**How a crystal with a target elastic constant C12 is picked out from crystals that contain molybdenum**

The question is which of 12 crystals that contain molybdenum has an elastic constant C12 of 47.2 GPa, within 0.9 GPa. It is answered by calculating the elastic constant C12 of the candidates one by one, with PBE+D3(BJ) in the unnamed code.

The formation energy of each candidate is known from earlier calculations and is listed in the following table.

| candidate | structure | formation energy (eV/atom) |
|---|---|---|
| Mo4Te3Se3S2 | P3m1 | -0.57 |
| Ta2Mo2TeSe7 | P3m1 | -0.68 |
| MoTeS | P6_3mc | -0.60 |
| TiMoS4 | P-6m2 | -1.13 |
| Nb2Mo2TeSe7 | P3m1 | -0.70 |
| WMoSe4 | P-6m2 | -0.62 |
| MoPI | P6_3mc | -0.15 |
| MoTeS | R3m | -0.59 |
| WMoO4 | P-6m2 | -1.89 |
| WMoS4 | P-6m2 | -0.99 |
| WMoTe4 | P-6m2 | -0.17 |
| MoSeS | P-6m2 | -0.84 |

In earlier results for crystals that contain molybdenum, crystals with a higher formation energy mostly showed a lower elastic constant C12. Candidates are therefore picked with this trend in mind.

The search is started with TiMoS4. Its elastic constant C12 comes out as 59.5 GPa. The value is too high. The next candidate is therefore WMoS4, whose formation energy of -0.99 eV/atom is higher, and 54.1 GPa is found for it. A straight line through the last two results puts the target at a formation energy of about -0.81 eV/atom. Of the remaining candidates, MoSeS comes nearest, with -0.84 eV/atom, and gives 47.2 GPa. This result lies within the tolerance, and the search among the crystals is stopped here after three runs.